The task is to find the biaxial strain in the (0001) plane at which the band gap of BN (wurtzite) reaches 5.317 eV, within 0.020 eV. Calculations with PBE in Elk 10.4.9 answer this. Calculations are available only at -2.4, -1.2, 0, +1.2 and +2.4 %.

The search starts at −2.4 %. The result is 4.983 eV. A value that is too low came from the first run. That run used a setting at the end of the range. The remaining candidates all lie on one side. 0 % comes next. The result is 5.221 eV. The straight line through the last two points gives +1.0 %. The nearest possible setting is +1.2 %. There the value is 5.306 eV. This is within the tolerance. The search ends here.